**Biaxial strain in the (100) plane as a control on the mean nearest-neighbour distance of Sr2MnFeO6 (P4/mmm)**

Using PW91 in SIESTA, we look for the biaxial strain in the (100) plane that brings the mean nearest-neighbour distance of Sr2MnFeO6 (P4/mmm) to 2.0941 Å, within 0.0010 Å. Here the calculation accepts only a few settings, namely -1.6, -0.8, 0, +0.8 and +1.6 %.

At 0 %, our first run yields 2.0857 Å. The value so far is too low. Since stretching a crystal usually moves its atoms apart, we move to +1.6 %, which gives 2.0940 Å. We are now within the tolerance, so no further run is needed. The search takes two runs in total.